The task was to find a crystal with a density of 6.5 g/cm³, within 0.1 g/cm³, among 12 crystals that contain fluorine. Calculations used PBEsol in VASP 6.6.1, one crystal after another. For each candidate, the mean atomic mass was known in advance. The table gives it.

\begin{tabular}{lrr}
\hline
candidate & structure & mean atomic mass (u) \\
\hline
MoTeN3F3 & Cm & 40.3 \\
CsGeI2F & Pm & 95.7 \\
CaHF & half-Heusler & 20.0 \\
K2HfF6 & C2/c & 41.2 \\
Li2AgF6 & P4\_2/mnm & 26.2 \\
Ba2Ni2S2OF2 & I4/mmm & 56.7 \\
Ag2ClF & P4/mmm & 67.5 \\
Cs2MnH3F3 & Fmm2 & 42.3 \\
GeF2 & P4\_12\_12 & 36.9 \\
BaMnPF & P4/nmm & 60.6 \\
ScH2F & P4/mmm & 16.5 \\
Mg3CdF8 & Pm-3m & 28.1 \\
\hline
\end{tabular}

The choice followed earlier results for crystals that contain fluorine. In these, the density was mostly higher where the mean atomic mass was higher. Ba2Ni2S2OF2 was calculated first. The density was 5.8 g/cm³. The value fell short, so we moved to a higher mean atomic mass. Ag2ClF, at 67.5 u, gave 6.5 g/cm³. The crystal matched the target. We stopped here.